## Controlling the mean nearest-neighbour distance of MgO (rock salt) with the share of Mg replaced by Zn: a worked exercise

Problem: at which share of Mg replaced by Zn does the mean nearest-neighbour distance of MgO (rock salt) reach 2.1484 Å, within 0.0020 Å? We answer this with calculations using SevenNet-l3i5 in SevenNet. Runs are possible only at the settings 0, 25, 50, 75 and 100 %.

At 25 %, the calculation gives 2.1393 Å. The value falls short of the target. We do not yet know the direction of change, so a second run is made at 75 %. The result is 2.1605 Å. The linear estimate is 46 %. Of the available settings, 50 % is nearest. It yields 2.1486 Å. The tolerance is met. The search took three runs.